Using PBEsol in the unnamed code, we look for the biaxial strain in the (001) plane at which HfTiN2 (C2) has an in-plane stress of 6.0 GPa, give or take 1.0 GPa. Only the settings -2.4, -1.2, +1.2 and +2.4 % can be used for runs.

At +2.4 %, the first calculation gives 11.4 GPa.

The next run uses +1.2 %. It was chosen because the value so far is too high and because more stretching needs more tensile stress. The result is 5.9 GPa.

This meets the target within the tolerance, and the search is complete after two runs.

From interpolation between the runs, the setting for exactly 6.0 GPa is about +1.22 %.